### Finding the share of Zn replaced by Mg for a target effective electron mass in ZnSe (zinc blende)

We look for the share of Zn replaced by Mg at which ZnSe (zinc blende) has an effective electron mass of 0.121 mₑ. A deviation of up to 0.004 mₑ is accepted. The calculations use PBEsol in CP2K. The only settings that can be computed are 0, 25, 50, 75 and 100 %.

A first calculation at 75 % yields 0.146 mₑ.

The first value lies above the target. One run cannot tell which way to move. A second run at 50 % gives 0.123 mₑ.

This is within the tolerance of the target. The search stops here.